The aim is to find the biaxial strain in the (0001) plane that brings the magnetocrystalline anisotropy per volume of GaFe3 (P6_3/mmc) to -2.420 MJ/m³, to within 0.030 MJ/m³. Calculations use PBEsol in GPAW. We can run at -1.5, 0, +1.5 and +3 % only.

Starting at -1.5 %, the calculation yields -1.656 MJ/m³. Starting from an extreme setting left just one direction open once the first value proved too high. Next in line is 0 %, which yields -2.156 MJ/m³.

The direction was right, so we push on to +1.5 %, which gives -2.321 MJ/m³. Drawing a straight line through the last two points puts the target near +2.4 %. We run the closest available setting, +3 %, and get -2.404 MJ/m³. Since this falls within the tolerance, no further run is needed.